The question is at which biaxial strain in the (100) plane the density of Si3GeO8 (C2) reaches 2.93 g/cm³, within 0.01 g/cm³. I answer it with LDA calculations in Quantum ESPRESSO. Only the following settings can be run: -2, -1, 0, +1 and +2 %.

A first calculation at 0 % yields 2.88 g/cm³. The value so far is too low. Since stretching a crystal usually lowers its density, I moved to -1 %, which gave 2.93 g/cm³. The result is within tolerance of the target, so no further runs are needed. Total: two runs.